The question is at which strain along [100] under uniaxial stress the density of NiIrRu2 (Pmm2) comes to 14.53 g/cm³, within 0.01 g/cm³. The runs use PBEsol in VASP. Only the settings 0, +0.5, +1 and +1.5 % can be computed.

At 0 %, the first run gives 14.57 g/cm³. The value is too high. We know that stretching a crystal usually lowers its density. So we move to +1 %. The result is 14.51 g/cm³. A straight line through the last two runs reaches the target at about +0.67 %. The nearest available setting is +0.5 %. It gives 14.54 g/cm³. This matches 14.53 g/cm³ within the tolerance. The search stops after three runs.